Finding a crystal with a set minimum optical phonon frequency among crystals of space group Cc

Among 10 crystals of space group Cc, we look for one with a minimum optical phonon frequency of 33.9 cm⁻¹ within 3.0 cm⁻¹. PET-OMat-S calculations in UPET 0.3.1 handle one candidate after the other. Each candidate already has a bulk modulus from earlier calculations. The table collects these values.

| candidate | bulk modulus (GPa) |
|---|---|
| Hf3TiN2 | 187.28 |
| NbGaBi | 86.91 |
| NbSnBi | 90.98 |
| Au2SiS3 | 15.76 |
| InCuSeS | 58.40 |
| Hf3MoN2 | 202.29 |
| ScAgSeS | 50.72 |
| HfAu2S3 | 5.81 |
| ScAlAsP | 63.75 |
| NbVO5 | 99.79 |

Among crystals of space group Cc, a higher bulk modulus mostly goes with a higher minimum optical phonon frequency, according to earlier results. The search uses this to pick candidates.

ScAgSeS comes first and gives a minimum optical phonon frequency of 28.0 cm⁻¹. The result falls short of the target. We pick ScAlAsP, with a higher bulk modulus of 63.75 GPa, and obtain 84.8 cm⁻¹. From a straight line through the last two points, the target lies at a bulk modulus near 52.07 GPa. The nearest remaining crystal, InCuSeS at 58.40 GPa, returns 59.7 cm⁻¹. The results so far and the search rule suggest that the wanted crystal should have a bulk modulus between 50.72 GPa and 58.40 GPa. No untried candidate falls in this range, so the search stops here. Across three runs, the closest value is 28.0 cm⁻¹, for ScAgSeS.